Search among crystals with the cubic perovskite structure for a given elastic constant C11

I am looking for a crystal among 14 crystals with the cubic perovskite structure whose elastic constant C11 is 243.99 GPa, give or take 10.00 GPa. Each candidate is calculated separately with MACE-MPA-0 in MACE.

I collected the mean nearest-neighbour distance of the candidates from earlier calculations in the following table.

```
candidate  mean nearest-neighbour distance (Å)
TiGeO3                                   2.106
RbNbO3                                   2.221
CsPbCl3                                  3.114
TaPbO3                                   2.217
ScAgO3                                   2.169
BaTiS3                                   2.610
BaSnO3                                   2.265
NaNbO3                                   2.170
HfPbO3                                   2.251
SrGeS3                                   2.607
BaPbO3                                   2.356
ScAlO3                                   1.967
KTaO3                                    2.182
TiInO3                                   2.132
```

Earlier results for crystals with the cubic perovskite structure show that those with a larger mean nearest-neighbour distance mostly have a lower elastic constant C11. This relation guides the choice among the candidates. The first candidate is NaNbO3, with an elastic constant C11 of 373.19 GPa. Since the result is above the target, I picked a crystal with a larger mean nearest-neighbour distance: SrGeS3, at 2.607 Å. It gives 111.63 GPa. A straight line through the last two points gives a target mean nearest-neighbour distance of roughly 2.386 Å. Among those left, BaPbO3 is closest at 2.356 Å, and its result is 188.49 GPa. The value lies below the target, which points to a smaller mean nearest-neighbour distance. The next candidate is TaPbO3, with 2.217 Å, and it yields 295.49 GPa. A straight line through the last two results puts the target at a mean nearest-neighbour distance of about 2.284 Å. Of the remaining candidates, BaSnO3 comes nearest (2.265 Å), and it gives 246.63 GPa. That matches the target of 243.99 GPa, and the search ends after five runs.